# Pressure needed for a chosen lattice parameter a in Mg (hcp)

Goal: find the pressure that gives Mg (hcp) a lattice parameter a of 3.1391 Å, to within 0.0080 Å. Each run is an MEAM calculation in LAMMPS 22 Jul 2025. We can only run the calculations at 0, 2, 4 and 8 GPa.

We start at 0 GPa. The result is 3.2089 Å.
Because pressure usually shortens the lattice parameters, a result that is too high calls for a move toward 4 GPa. That run gives 3.1150 Å.
The results at 0 GPa and 4 GPa bracket the target. The run at 2 GPa, in between, gives 3.1570 Å.
Neighbouring settings 2 GPa and 4 GPa bracket the target of 3.1391 Å. Neither result is close enough. The nearer one is 2 GPa, with 3.1570 Å. A straight line between them meets the target at about 2.9 GPa.